The question here is what biaxial strain in the (0001) plane brings the volume per atom of Na2WSnO6 (R-3) to 12.01 Å³, within 0.02 Å³. Runs with PBEsol in VASP are used to find it. Calculations exist at -1.5, -0.75, 0, +0.75 and +1.5 %. Settings in between were not run.

At 0 %, the first calculation gives 11.78 Å³. We know that stretching a crystal usually gives it more volume. With the value so far too low, the next run is placed at +1.5 %. It gives 12.00 Å³. This meets the target of 12.01 Å³ within the tolerance. The search took two runs in total.